### Screening films that contain magnesium by work function

Search across 9 films that contain magnesium. Target work function: 3.957 eV ± 0.070 eV. Each candidate is run with PBEsol in VASP. Earlier calculations supply mean nearest-neighbour distance for all candidates, listed below.

```
candidate        crystal structure                     film  mean nearest-neighbour distance (Å)
MgZn3O4(010)                  Amm2                    3.9 Å                                 1.90
MgAgN(010)                    Pnma                    7.1 Å                                 2.17
SrCaMg4(10-10)              P6_3mc                    5.5 Å                                 3.22
LiMgCd6(0001)                    –  10 Å, Li at the surface                                 3.06
Lu2Mg3Sc(11-20)                  –  10 Å, Sc at the surface                                 3.14
MgSc(110)                CsCl type                    5.0 Å                                 3.02
Mg2AuHg(0001)                    –   8 Å, Hg at the surface                                 2.74
MgPb(100)                     C2/m                   21.9 Å                                 3.14
MgZnCdO3(100)               P2_1/m                   11.0 Å                                 2.09
```

Earlier results for films that contain magnesium show that a larger mean nearest-neighbour distance mostly comes with a smaller work function. This guides the choice of candidate. Run 1, MgZnCdO3(100): 5.021 eV. This is too high, so a crystal with a larger mean nearest-neighbour distance comes next: Mg2AuHg(0001), whose mean nearest-neighbour distance is 2.74 Å. It gives 4.288 eV. The last two points, joined by a straight line, reach the target at mean nearest-neighbour distance ≈ 3.03 Å. Next MgSc(110) (3.02 Å): 3.513 eV. After three runs, the search stops here. The trend in the results and the search rule place the wanted mean nearest-neighbour distance between 2.74 Å and 3.02 Å, and no untried crystal has a value there. The nearest was Mg2AuHg(0001)'s, at 4.288 eV.